I looked for the strain along [100] under uniaxial stress that brings the volume per atom of Ni2WMo2 (C2/m) to 14.00 Å³, within 0.01 Å³, using PBE in VASP 6.6.1 and trying one setting after another. I should add that I can only run the calculations at -2, -1, 0, +1 and +2 % and at nothing in between.

The first setting was 0 %, with a result of 13.95 Å³. Since the value was too low and stretching a crystal usually gives it more volume, the sensible next step was +1 %. It gave 14.00 Å³. Since this lies within the tolerance, the search was complete after two runs.